## Screening crystals that contain phosphorus for a target Debye temperature

The search covers 14 crystals that contain phosphorus and looks for a Debye temperature of 403.39 K, allowing 10.00 K. Candidates are calculated singly with PET-MAD-S 1.6, using UPET 0.3.1.

The table below lists the volume per atom of each candidate, as known from earlier calculations.

\begin{tabular}{lrr}
\hline
candidate & structure & volume per atom (Å³) \\
\hline
Al2GaP3 & I-4m2 & 20.4 \\
Ta2Nb2P3N & C2 & 14.7 \\
GaIn3P4 & Pm & 24.3 \\
AlGaSbP & Cm & 24.5 \\
GaP & rock salt & 16.7 \\
CaCdPF & P4/nmm & 18.5 \\
In4SbAsP2 & Pmm2 & 28.5 \\
Ca2Li2AsP & Pmm2 & 20.6 \\
Cs2Mg2SbP & P4mm & 32.4 \\
AlGaInP3 & I4mm & 19.4 \\
Al2Ga2SbAsP2 & Pm & 23.1 \\
GaInBiP & P3m1 & 28.7 \\
In5As2P3 & C2 & 26.8 \\
AlB6P7 & R3m & 12.7 \\
\hline
\end{tabular}

In earlier results for crystals that contain phosphorus, crystals whose volume per atom is larger mostly have a Debye temperature that is lower, which serves as a guide for the selection. Beginning with In4SbAsP2, the workflow obtains a Debye temperature of 241.42 K. This is too low, so the next candidate should have a smaller volume per atom. The choice is Al2Ga2SbAsP2, whose volume per atom is 23.1 Å³, and it gives 358.20 K. Drawing a straight line through the two most recent results places the target near a volume per atom of 21.0 Å³. The nearest remaining crystal is Ca2Li2AsP, at 20.6 Å³, which yields 406.57 K. The result matches the target of 403.39 K within the tolerance, so the search stops with this crystal.